Among 11 crystals that contain indium, a crystal with a band gap of 0.480 eV is sought, within a tolerance of 0.060 eV. Each candidate is calculated in turn, with AM05 in SIESTA 5.4.2. The structures used here are those obtained from a relaxation with r2SCAN. The candidates and their known values of the mean atomic mass are listed below.

```
candidate    structure  mean atomic mass (u)
GaInO3             R32                 46.51
GaIn2Sb3          Imm2                110.77
In4GeSb2S        I-42m                100.94
In3As2P           Pmm2                 87.55
GaIn5As2P4          P1                 76.46
YScInN3           Imm2                 48.45
Sr2InPO6        P4/mmm                 41.70
VInO3              R3c                 42.75
Sr2NbInO6        Fm-3m                 47.90
In3AgAs2Se2      P-4m2                 95.01
Ga2InP3         P6_3mc                 57.86
```

In earlier work on crystals that contain indium, crystals with a higher mean atomic mass have mostly shown a smaller band gap. The next candidate is chosen with this in mind. The search began with In3AgAs2Se2. Its band gap came out as 0.000 eV. As the value is too low, the search moved to a lower mean atomic mass, choosing In3As2P (87.55 u). The calculation gave 0.000 eV. The result falls short of the target. The next candidate is therefore GaIn5As2P4, whose mean atomic mass is lower at 76.46 u. Its result was 0.463 eV. The result matches the target of 0.480 eV, so this is the crystal that was looked for. The search took three runs.